Band gap across crystals that contain cadmium: progress toward a match

Our aim was to identify, among 11 crystals that contain cadmium, a crystal with a band gap of 2.2 eV to within 0.2 eV. Each candidate's band gap was calculated in turn with HSE06 in VASP. Structural relaxation had already been carried out with PBEsol before these values were calculated.

The mean atomic mass of every candidate is already known and is listed in the table below.

| candidate | structure | mean atomic mass (u) |
|---|---|---|
| CdTiO3 | R32 | 41.7 |
| CdPb2Te2S | P-3m1 | 135.7 |
| ZnCd5SeS5 | P2 | 72.2 |
| Cd2PbTe3 | P3m1 | 135.8 |
| MgZn2CdSi2O8 | C2 | 32.3 |
| MgCdHg2Te4 | Pm | 131.0 |
| Mg2Cd4Se3S3 | P3m1 | 69.3 |
| Cd2AsCl | R3m | 83.8 |
| CdSnSe2 | R3m | 97.3 |
| CdGeP2 | Cm | 61.7 |
| CdCO3 | R-3c | 34.5 |

For crystals that contain cadmium, previous results indicate that the band gap tends to be smaller where the mean atomic mass is higher, and the choice of the next candidate followed this trend.

1. Our starting point was CdPb2Te2S, for which the calculation gave 0.7 eV.
2. This is too low, so we turned next to a crystal with a lower mean atomic mass, namely CdSnSe2, whose mean atomic mass is 97.3 u. It gave 1.2 eV.
3. Since the value lay below the target, the next candidate was ZnCd5SeS5, which has a lower mean atomic mass of 72.2 u, and its calculation returned 2.2 eV.

The search therefore stopped with this crystal as the one being looked for.